We seek, among 13 crystals of four elements, one whose Young's modulus is 215.09 GPa within 8.00 GPa, calculating the Young's modulus of one candidate at a time with SevenNet-l3i5+D3(BJ) in SevenNet.

Formation energy of the candidates, from earlier calculations:

```
candidate    structure  formation energy (eV/atom)
Sr2ScNbO6       P4/mmm                     −3.1040
ZrHfPb2O6          R3m                     −2.5590
LuAlGa2S6           R3                     −1.1230
HfIn2SiO7           Cm                     −2.4308
Mg2GeSnO6           R3                     −2.1697
BaCaSn2O6       P4/mmm                     −2.2523
Al3InP2O10          P1                     −2.5014
MgZn2Cd3Te6       P3m1                     −0.4293
GaIn2Se2S           Cm                     −0.5390
SrHf2PbO6        Fm-3m                     −3.0333
Cs2ZnCdO3           Pc                     −1.1979
ZnCd3Te2Se2       P3m1                     −0.4520
GaInSeS             Pm                     −0.5785
```

The choice is guided by earlier results for crystals of four elements, in which those with a higher formation energy mostly have a lower Young's modulus.

For ZrHfPb2O6, the first candidate, the Young's modulus is 148.19 GPa.

The result falls short of the target. Next: Sr2ScNbO6, whose formation energy is lower (−3.1040 eV/atom). Result: 210.07 GPa.

This meets the target of 215.09 GPa, so the search ends with this crystal.